Tuning the volume per atom of NiCu2Sn (Pm) by strain along [100] under uniaxial stress

Which strain along [100] under uniaxial stress gives NiCu2Sn (Pm) a volume per atom of 13.799 Å³? The tolerance is 0.004 Å³. Runs with MACE-MPA-0 in MACE settle this. Each run must use one of the settings -1, -0.5, 0, +0.5 and +1 %.

Run one is at 0 %. It gives 13.837 Å³. The value so far is too high. It is known that stretching a crystal usually gives it more volume. The next setting is chosen on the side this points to. That setting is -0.5 %. It gives 13.817 Å³. By a linear estimate, the target lies near -0.95 %. The next run uses -1 %, which is nearest. It gives 13.797 Å³. This is close enough to the target. No further runs are needed.